Target minimum direct gap in crystals that contain sulfur

The question is which of 15 crystals that contain sulfur reaches a minimum direct gap of 1.705 eV, with a tolerance of 0.080 eV. Candidates are calculated individually with HSE06 in the unnamed code. The calculations use geometries relaxed earlier with PBEsol. The candidates and their known mean atomic mass are as follows.

```
candidate    structure  mean atomic mass (u)
AgGaS2           I-42d                    60
CsAg3S2           C2/m                    87
Zn2Cd2TeS3        P3m1                    72
ZrSn3S8           R-3m                    59
Cd5Te2Se2S         R3m                   101
Cd5TeSeS3          R3m                    86
BaTiS4            C2/c                    52
Cd2SeS            P3m1                    84
ZnHgSeS            R3m                    94
CdS           wurtzite                    72
Hg3SeS2             Cm                   124
Zn5Hg2Te6S         R3m                   109
Pb3Se2S           Immm                   135
Cu2HgSnS4          I-4                    72
BaSrZn2S2O2       Amm2                    56
```

The candidates are crystals that contain sulfur. For such crystals that contain sulfur, earlier results link a higher mean atomic mass with a smaller minimum direct gap in most cases. The choice relies on this link.

1. The first candidate is Hg3SeS2, with a minimum direct gap of 0.164 eV.
2. Since the value is below the target, a crystal with a lower mean atomic mass is chosen next. This is Cd2SeS (84 u), which gives 1.759 eV.

This is within the tolerance. The search ends after two runs with this crystal.